## Dependence of the band gap of Si3Ge3N8 (Pm) on biaxial strain in the (001) plane

At which biaxial strain in the (001) plane does Si3Ge3N8 (Pm) attain a band gap of 4.98 eV, within 0.02 eV? The question was addressed by a series of HSE06@PBE calculations in GPAW. The geometries were taken from an earlier relaxation with r2SCAN. Only the settings -1.5, -0.75, 0, +0.75 and +1.5 % can be used for the runs.

At 0 %, the first calculation yielded 4.89 eV. A value below the target was obtained, and one run alone gives no direction, so +0.75 % was tried next, with the result 4.76 eV. A linear estimate from the last two results places the target near −0.52 %. The closest available setting is −0.75 %, which gave 4.99 eV. The target of 4.98 eV is thereby met within the tolerance, and the search was stopped.